**Finding the biaxial strain in the (100) plane that gives ZnCdO2 (P4/mmm) the wanted mean nearest-neighbour distance**

The question is at which biaxial strain in the (100) plane the mean nearest-neighbour distance of ZnCdO2 (P4/mmm) reaches 2.2667 Å, within 0.0006 Å. I answer it with r2SCAN calculations in the unnamed code. For this check, calculations are possible at 0, +1.2, +2.4 and +3.6 % only, and I cannot add intermediate settings.

Starting point: 0 %, with a result of 2.2575 Å. Status: the value is too low. From physics, stretching a crystal usually moves its atoms apart. I therefore ran +2.4 % next, which returned 2.2667 Å. This value is acceptable, and I stopped the search.